**Which of the crystals of space group R-3 has the minimum direct gap we are after?**

Which of 16 crystals of space group R-3 has a minimum direct gap of 7.270 eV, to within 0.200 eV? We calculate the minimum direct gap for one candidate at a time, using HSE06@PBE in GPAW. The crystal structures used here had already been relaxed with r2SCAN, which is a different method.

The table below lists the mean atomic mass of each candidate, which is already known.

```
candidate      mean atomic mass (u)
MgSnB2O6                         26
Sr6Li2SbAsO12                    42
ZnSnO3                           46
BaSnF6                           46
RbSbF6                           40
HfTeH2O6                         40
CdSnO3                           56
RbBiF6                           51
SnPbB2O6                         44
La4ZrSi2O12                      47
Li2TaNbO6                        38
CaZnC2O6                         23
AlInS3                           48
RbSn2P3O12                       34
LiAsO3                           26
LuSbO3                           69
```

Among crystals of space group R-3, a higher mean atomic mass has mostly gone with a smaller minimum direct gap in earlier results, and this helps us decide what to try next.

1. The search starts with CdSnO3, for which we obtain 2.763 eV.
2. Too low. Following the rule of thumb, we move to a lower mean atomic mass and try CaZnC2O6 (23 u), which gives 7.138 eV.

The result is near enough to 7.270 eV, and this crystal is the one we wanted.